Choosing the biaxial strain in the (110) plane for FeCo6Pt (P4/mmm) to reach a set density

We want to find the biaxial strain in the (110) plane at which FeCo6Pt (P4/mmm) has a density of 11.47 g/cm³, allowing a tolerance of 0.02 g/cm³. The calculations use PBEsol in VASP 6.6.1. The calculations are restricted to the following settings: -1.5, -0.75, 0, +0.75 and +1.5 %.

We begin at +1.5 %, which yields 11.04 g/cm³. With the value too low, the choice of the next setting follows from the fact that stretching a crystal usually lowers its density. Accordingly, 0 % is tried next, and it yields 11.24 g/cm³. Drawing a straight line through the two most recent points gives roughly -1.72 % for the target. The closest setting we can use is -1.5 %, and it yields 11.47 g/cm³. This is within the tolerance, and the search ends with three runs in total.